Question: which of the 13 crystals that contain hafnium has a formation energy of -1.38 eV/atom, within 0.09 eV/atom? I calculate the formation energy with r2SCAN in the unnamed code, one candidate at a time. For each candidate the volume per atom is already known from earlier calculations, as follows.

```
candidate          volume per atom (Å³)
HfTi2MoSi4 (Pmmm)                 15.12
HfSn3S8 (R-3m)                    23.66
ZrHf2WN4 (P3m1)                   11.30
Zr3HfPb8 (Cm)                     25.33
SrHfSnPbO6 (Pmmm)                 13.74
HfTiSnN3 (I4mm)                   11.71
Hf5N4 (R-3m)                      12.86
ZrHfSiC (P4/mmm)                  16.07
Hf4In2BO (P-3m1)                  17.93
HfTiTaN3 (P-3m1)                  10.58
HfSnS4 (P2_1/m)                   21.28
ZrHfTi2N2 (Amm2)                  13.99
Ca2HfSnO6 (C2/m)                  12.69
```

Earlier results for crystals that contain hafnium show that those with a larger volume per atom mostly have a higher formation energy. I use this to choose the next candidate.

For Hf4In2BO, the first candidate, the formation energy is -0.90 eV/atom.

Above target, so I go to HfTi2MoSi4, with a smaller volume per atom of 15.12 Å³, and get -0.38 eV/atom.

HfTi2MoSi4 does not follow the guide: its result is further off. So volume per atom is not the only thing that matters, and I continue. Since the value is too high, I pick HfTiTaN3, whose volume per atom is smaller at 10.58 Å³. Result: -1.60 eV/atom.

Taking the last two results as a straight line, the target lies at a volume per atom near 11.40 Å³, so I calculate ZrHf2WN4 (11.30 Å³) next: -1.37 eV/atom.

The search ends with ZrHf2WN4 at -1.37 eV/atom, in four runs.